Calculations with r2SCAN in VASP 6.6.1 are used to find the biaxial strain in its plane at which the mean nearest-neighbour distance of BN (single layer) comes to 1.4737 Å, to within 0.0020 Å. Calculations are available only at 0, +1, +2 and +3 %.

The first run, at 0 %, gives 1.4444 Å. So far the result is too low. It is known that stretching a crystal usually moves its atoms apart. The search therefore moves to +1 %, and the result there is 1.4588 Å. The last two results, joined by a straight line, point to about +2.0 %. The nearest available setting is used, at +2 %, and gives 1.4733 Å. With this result inside the tolerance, the search is complete after three runs.